You vary the biaxial strain in the (010) plane for TaNbO5 (Pmc2_1) until its band gap comes to 2.617 eV within 0.007 eV. The calculations run in CP2K with PBE. All calculations use geometries relaxed beforehand with LDA. Only the settings -1, 0, +1 and +2 % are available for runs.

A first calculation at 0 % gives 2.711 eV.
Too high, and with only one point you cannot tell the direction. The next run, at +2 %, gives 2.621 eV.
That meets the target within the tolerance. The search ends here, after two runs.